Calculations with PBEsol in the unnamed code are used to find at which biaxial strain in the (001) plane the strain normal to the plane of Hf2Pd (I4/mmm) comes to 1.45 %, within 0.10 %. Calculations can be done at -1, -0.5, +0.5 and +1 % only.

The first run, at +0.5 %, gives -0.66 %. So far the value is too low. We know that a crystal that is stretched in a plane usually gets thinner across it. The search therefore moves to -1 % and obtains 1.42 %. The target is met within the tolerance, and the search is complete.